Searching crystals with the fluorite structure for a target density

Among 14 crystals with the fluorite structure, we looked for a density of 4.6 g/cm³, within 0.3 g/cm³. The density was computed with PET-OMat-S in UPET for one candidate at a time. For each candidate, the table gives the known mean atomic mass.

| candidate | mean atomic mass (u) |
|---|---|
| WSi2 | 80 |
| HfH2 | 60 |
| SrH2 | 30 |
| HfS2 | 81 |
| MgH2 | 9 |
| NiGe2 | 68 |
| IrSn2 | 143 |
| NbAl2 | 49 |
| CuRu2 | 89 |
| CrSi2 | 36 |
| ZrH2 | 31 |
| PdSi2 | 54 |
| CaBr2 | 67 |
| LuN2 | 68 |

For crystals with the fluorite structure, earlier results show that the density is mostly higher where the mean atomic mass is higher. The search made use of this.

SrH2 was calculated first. It gives 2.9 g/cm³. The result falls short of the target. NbAl2, with its higher mean atomic mass of 49 u, gives 4.0 g/cm³. A straight line through the last two results points to a mean atomic mass near 59 u. The nearest candidate left is HfH2 (60 u), and it gives 11.4 g/cm³. The linear estimate for the mean atomic mass is 50 u. Among those left, PdSi2 is closest, at 54 u. Its value is 5.5 g/cm³. The search ends here with no result. The mean atomic mass sought lies between 49 u and 54 u, as follows from the computed values and the search rule. None of the uncomputed candidates falls in this window. The closest result remains that of NbAl2, at 4.0 g/cm³, against a target of 4.6 g/cm³.